Task: among 11 crystals of space group Pm, find one with a transverse speed of sound of 3.783 km/s, within 0.080 km/s. The transverse speed of sound is calculated one candidate at a time with r2SCAN in the unnamed code. Already at hand is the mean atomic mass of every candidate:

```
candidate   mean atomic mass (u)
Pd3PtSi4                      78
Al2GaInP4                     45
Mg4ZnCdO6                     31
Si3GeSn2N8                    36
SiGe2SnO8                     35
NiPt3Si4                      95
Y2Au2SO3                      81
Gd3YSc4O12                    47
Ga4SbAsP2                     67
GdY3Sc4O12                    40
Ga3AlN4                       37
```

Among crystals of space group Pm, those with a higher mean atomic mass mostly have a lower transverse speed of sound, according to earlier results. The choice follows that.

To begin, Pd3PtSi4 was calculated. It gives 2.906 km/s. Below target, so Ga4SbAsP2 is chosen for its lower mean atomic mass of 67 u. It yields 3.107 km/s. To bring the value up, the next candidate has a lower mean atomic mass: Gd3YSc4O12 (47 u). It returns 3.777 km/s. Done in three runs: this crystal is the one that was looked for.